The target is a bulk modulus of 218.2 GPa, with a tolerance of 8.0 GPa. There are 12 crystals of space group Pm-3m to choose from. We calculate them one at a time, with PET-OMat-S in UPET.

We already know the mean nearest-neighbour distance for every candidate from earlier calculations. Here they are.

```json
[
  {"candidate": "Ti3CdC", "mean nearest-neighbour distance (Å)": 2.30},
  {"candidate": "Pb4SeS3", "mean nearest-neighbour distance (Å)": 3.03},
  {"candidate": "Hf3InN4", "mean nearest-neighbour distance (Å)": 2.29},
  {"candidate": "Sb", "mean nearest-neighbour distance (Å)": 3.09},
  {"candidate": "MnPd2Sb", "mean nearest-neighbour distance (Å)": 2.74},
  {"candidate": "LuSc3N", "mean nearest-neighbour distance (Å)": 2.51},
  {"candidate": "CdIr3N", "mean nearest-neighbour distance (Å)": 2.25},
  {"candidate": "GaAl3As4", "mean nearest-neighbour distance (Å)": 2.66},
  {"candidate": "TiMo3N4", "mean nearest-neighbour distance (Å)": 2.16},
  {"candidate": "MgIr3N", "mean nearest-neighbour distance (Å)": 2.22},
  {"candidate": "HgIr3N", "mean nearest-neighbour distance (Å)": 2.26},
  {"candidate": "ZnIr3N", "mean nearest-neighbour distance (Å)": 2.21}
]
```

We can use earlier results for crystals of space group Pm-3m. In these, a larger mean nearest-neighbour distance usually comes with a lower bulk modulus. So the mean nearest-neighbour distance helps us choose.

The search starts at TiMo3N4. There the bulk modulus is 262.3 GPa. This result is too high. So we pick a crystal with a larger mean nearest-neighbour distance. We choose Hf3InN4, whose mean nearest-neighbour distance is 2.29 Å. It gives 221.0 GPa. This crystal is the one we wanted. The search ends after two runs.